A step-by-step search among crystals that contain silicon for a target electronic permittivity

The target is an electronic permittivity of 5.88, with a tolerance of 0.20. There are 12 crystals that contain silicon to choose from. We calculate them one at a time, with PBE in the unnamed plane-wave code.

Earlier calculations give the minimum direct gap of each candidate. The table below lists these values.

| candidate | structure | minimum direct gap (eV) |
|---|---|---|
| SiO2 | P3_121 | 5.98 |
| SiPN3 | Amm2 | 1.55 |
| Li2CdSiSe4 | I-4 | 2.40 |
| Si7SnC8 | R3m | 2.06 |
| HfSiO4 | I4_1/amd | 5.65 |
| Si7SnC8 | Pm | 1.58 |
| Si9Ge3N16 | P1 | 3.79 |
| SiO2 | P4_2/mnm | 5.04 |
| Li2CdSiS4 | I-4 | 3.26 |
| Mg2SiO4 | spinel | 4.77 |
| SiGe2Sn3C6 | Cm | 1.53 |
| Ti3Si3N8 | P-6 | 2.12 |

Earlier work on crystals that contain silicon gives us a hint. If the minimum direct gap is larger, the electronic permittivity is mostly lower. We follow this hint when choosing.

1. Let us begin with SiO2 (P3_121). Its electronic permittivity is 2.43.
2. The result is below what we want. We turn to Li2CdSiS4, which has a smaller minimum direct gap of 3.26 eV. Its calculation gives 4.62.
3. A linear estimate from the last two results places the target near a minimum direct gap of 1.70 eV. The closest remaining candidate is Si7SnC8 (Pm), at 1.58 eV, giving 7.51.
4. A straight line through the last two results puts the target at a minimum direct gap of about 2.53 eV. Of the remaining candidates, Li2CdSiSe4 comes nearest (2.40 eV), and it gives 5.45.
5. By a straight line through the last two points, the target lies near 2.23 eV in minimum direct gap. Ti3Si3N8 (2.12 eV) is nearest and gives 6.48.

This search ends without finding the wanted crystal. The results so far narrow the minimum direct gap down to a range. The search rule narrows it in the same way. That range runs from 2.12 eV to 2.40 eV. No untried candidate has a minimum direct gap inside it. The closest we came was Li2CdSiSe4, at 5.45.